A target maximum zone-centre phonon frequency without LO shift among crystals that contain silicon

Which of 10 crystals that contain silicon has a maximum zone-centre phonon frequency without LO shift of 419.1 cm⁻¹, within 6.0 cm⁻¹? The maximum zone-centre phonon frequency without LO shift is calculated for one candidate at a time, with MACE-MPA-0 in MACE.

The table lists the candidates with their known mean atomic mass.

```
candidate	structure	mean atomic mass (u)
Ba2TiSiO6	Fm-3m	44.7
Er2ZnSi	P4/mmm	107.0
ZrHfSiSnSe8	Pmmm	87.4
NiPd5SiGe2	Pm	84.9
Pt7SiGe	P3m1	162.9
Zr3Ti4VSi8	Pmm2	46.3
La2AlPtSi2	Imm2	92.7
NbWSi3Ge	Cm	72.3
Ti3CoSi4	Pm	39.4
Si9Ge	I-4m2	32.5
```

The search was guided by earlier results for crystals that contain silicon. In these, the maximum zone-centre phonon frequency without LO shift is mostly lower where the mean atomic mass is higher.

The first calculation, for La2AlPtSi2, gives 364.4 cm⁻¹. The result is below the target. So the next candidate has a lower mean atomic mass: NbWSi3Ge, at 72.3 u. It gives 356.1 cm⁻¹. The result for NbWSi3Ge goes against the rule of thumb. It lies further from the target. Factors other than the mean atomic mass matter as well. The search goes on. Since the value lies below the target, we move to a lower mean atomic mass and take Zr3Ti4VSi8, at 46.3 u. It yields 371.9 cm⁻¹. This falls short of the target. Si9Ge is chosen next, since its mean atomic mass of 32.5 u is lower. The result is 417.3 cm⁻¹. This is the crystal that was looked for. No further crystals were checked.